### Search among films that contain phosphorus for a wanted ionisation energy

Calculations with HSE03 in VASP 6.6.1 were run one candidate at a time to find which of 12 films that contain phosphorus had an ionisation energy of 5.874 eV, within 0.040 eV. The calculations started from crystal structures that had been relaxed with PBEsol. Before the search began, we collected the band gap of each candidate from earlier calculations, as shown in the table.

| candidate | crystal structure | film | band gap (eV) |
|---|---|---|---|
| Al2GaP2N(11-20) | P3m1 | 7.3 Å | 2.09 |
| Al6SbAs2P3(100) | C2 | 12.0 Å | 1.32 |
| Be3Si3AsP5(11-20) | – | 11 Å, As at the surface | 0.65 |
| In3Sb2P(010) | Imm2 | 6.7 Å | 0.69 |
| Ga3As2P(100) | Imm2 | 5.9 Å | 0.66 |
| AlInP2(11-20) | R3m | 8.0 Å | 1.93 |
| AlGaInP3(11-20) | P3m1 | 7.9 Å | 1.82 |
| Al4GaP5(11-20) | R3m | 3.9 Å | 2.70 |
| Al3As2P(11-20) | P3m1 | 9.9 Å | 1.28 |
| GaIn2AsP2(11-20) | P3m1 | 8.2 Å | 1.67 |
| BeSiP2(11-20) | – | 11 Å, P at the surface | 0.61 |
| In2SbP(110) | – | 8 Å, Sb at the surface | 0.89 |

For films that contain phosphorus, earlier results had shown that the band gap and the ionisation energy mostly rose together, with a larger band gap giving a higher ionisation energy. We relied on this when choosing.

First, Ga3As2P(100) was calculated, giving an ionisation energy of 5.416 eV.

Since the value was too low, the next candidate had a larger band gap. This was Al6SbAs2P3(100), with a band gap of 1.32 eV, and it gave 5.624 eV.

A linear estimate based on the last two results gave a band gap of about 2.11 eV. Al2GaP2N(11-20), with 2.09 eV, came nearest of the candidates left and gave 5.984 eV.

A linear estimate from the last two results placed the target near a band gap of 1.85 eV. The closest remaining candidate was AlGaInP3(11-20) (1.82 eV), which gave 5.794 eV.

The last two results, joined by a straight line, suggested a band gap of about 1.93 eV. The next run was therefore for AlInP2(11-20), at 1.93 eV, and gave 5.856 eV.

This crystal met the requirement, and no further candidates were checked.